For a set of 10 crystals that contain gallium, a candidate with a minimum direct gap of 1.398 eV, within 0.200 eV, was sought. The calculations were performed with VASP 6.6.1 and evGW0@r2SCAN, one candidate at a time. The crystal structures had been relaxed beforehand with HSE06. For each candidate, the mean atomic mass is already known and is given in the table below.

```
candidate   structure  mean atomic mass (u)
La2ScGaO6        C2/m                  48.8
ScGaB2O6          R-3                  23.2
AlGa4InN6        Cmmm                  42.1
GaAlSb2          P3m1                  85.1
Ga2Cu2Se3S         C2                  66.9
AlGaAsP          Pmm2                  50.7
Ga2BAs2P         Imm2                  55.2
GaN          wurtzite                  41.9
Ga3In2As5        Imm2                  81.3
Ga2TeSe          Ima2                  86.5
```

Candidates were selected with the help of earlier results for crystals that contain gallium, which show that a higher mean atomic mass mostly coincides with a smaller minimum direct gap. For AlGaAsP, the first candidate, the minimum direct gap was calculated as 2.349 eV. Since the value exceeded the target, Ga2Cu2Se3S, with a higher mean atomic mass of 66.9 u, was calculated next, yielding 1.110 eV. As the value was too low, Ga2BAs2P was taken next because of its lower mean atomic mass of 55.2 u. A value of 1.397 eV was obtained. This crystal is therefore the one that was sought, and the search was ended.